We seek the share of Si replaced by Ge at which SnSiO4 (P2) has a band gap of 3.15 eV, to within 0.04 eV. The answer comes from r2SCAN calculations run in VASP 6.6.1. Calculations are available only at 0, 33.3, 66.7 and 100 %.

The search begins at 0 %, which yields 3.36 eV.

The first run used an extreme setting, and its value was too high. Only settings on one side therefore remain. The next run uses 66.7 %. It gives 2.95 eV.

A linear estimate from the last two results points to about 34 %. The closest setting that can be used is 33.3 %. It yields 3.15 eV.

The target of 3.15 eV is thus met within the tolerance. The search ends after three runs.